## Screening crystals that contain oxygen for a desired minimum direct gap

Among 10 crystals that contain oxygen, one with a minimum direct gap of 3.19 eV within 0.07 eV is sought. Candidates are calculated one after the other with r2SCAN using VASP.

The following table lists the formation energy of the candidates, taken from earlier calculations.

```
candidate   structure  formation energy (eV/atom)
LaAl2BiO6       Fm-3m                     -2.9691
Sc2Ti2O7        Fd-3m                     -3.5324
KNaNb2O6           R3                     -2.7991
Al4AgAu3O8       Imm2                     -2.1672
AlBiO3         I4/mcm                     -2.2799
TiSi3O8          P3m1                     -3.0572
AlSbO4         P3_121                     -2.1085
Sb2O3            Pccn                     -1.4718
SrHf2SnO6        Amm2                     -3.2315
Hf2SiGeO8        Imm2                     -3.0059
```

The choice of candidates draws on earlier results for crystals that contain oxygen, which indicate that a higher formation energy mostly goes together with a smaller minimum direct gap. The calculation for SrHf2SnO6, taken first, gives 3.82 eV. To lower the result, a candidate with a higher formation energy is selected, namely KNaNb2O6 (-2.7991 eV/atom). It yields 2.80 eV. A linear estimate from the last two results puts the target near a formation energy of -2.9644 eV/atom. The closest remaining candidate is LaAl2BiO6 (-2.9691 eV/atom), which yields 2.70 eV. Against the expected tendency, LaAl2BiO6 takes the value further from the target. Evidently, the formation energy does not determine the outcome on its own. Since the result falls short of the target, the next candidate is chosen with a lower formation energy. This is TiSi3O8, with a formation energy of -3.0572 eV/atom, and its calculation yields 4.83 eV. The result is above the target, which points to a crystal with a higher formation energy. For Hf2SiGeO8, with a formation energy of -3.0059 eV/atom, the value obtained is 3.16 eV. The deviation from the target lies within the tolerance. This crystal is accordingly the one sought, found after five runs.